We look for the biaxial strain in the (0001) plane that brings the volume per atom of ZrSiC2 (P3m1) to 12.52 Å³ (tolerance 0.03 Å³), using PBEsol in Quantum ESPRESSO. Runs are possible only at -4.5, -3, -1.5 and 0 %.

We start at 0 % and get 13.14 Å³.

Because stretching a crystal usually gives it more volume, a value that is too high calls for a step toward -1.5 %. That run yields 12.96 Å³.

The last two runs, joined by a straight line, point to about -5.2 %. The next run, at -4.5 %, the nearest available setting, gives 12.52 Å³.

With this result inside the tolerance, the search ends. It takes three runs in all.